Screening crystals that contain zirconium for a target density

This workflow searches 12 crystals that contain zirconium for a density of 3.87 g/cm³, accepting results within 0.10 g/cm³. Each candidate is calculated in turn with rigid-ion Morse in LAMMPS.

For all candidates, the mean atomic mass is available in advance:

\begin{tabular}{lr}
\hline
candidate & mean atomic mass (u) \\
\hline
Li4Zr2SiGeO10 (P-4m2) & 26.16 \\
BaSrZr2O6 (Cmcm) & 50.34 \\
Mg2ZrTiO6 (Fm-3m) & 28.37 \\
ZrSi2O6 (C2/c) & 27.04 \\
Zr3SnO8 (Immm) & 43.36 \\
Zr2CoNiO6 (R3) & 39.61 \\
Zr2SiGeO8 (C2/m) & 34.26 \\
ZrSnO4 (Pnc2) & 45.66 \\
BaSrZrSnO6 (P4/nmm) & 53.09 \\
Sr2ZrTiO6 (Fm-3m) & 41.03 \\
Zr3SnO8 (R-3) & 43.36 \\
ZrGe3O8 (Immm) & 36.43 \\
\hline
\end{tabular}

Earlier results for crystals that contain zirconium show that those with a higher mean atomic mass mostly have a higher density, and this guides the choice of the next candidate.

1. For the first candidate, Zr2CoNiO6, the result is 5.54 g/cm³.
2. The result lies above the target. We therefore move to a lower mean atomic mass and try ZrSi2O6 (27.04 u), which gives 3.56 g/cm³.
3. Drawing a straight line through the two most recent results points to a mean atomic mass near 29.01 u. We therefore try Mg2ZrTiO6 (28.37 u) and obtain 3.78 g/cm³.

This crystal meets the target of 3.87 g/cm³, which concludes the search after three runs.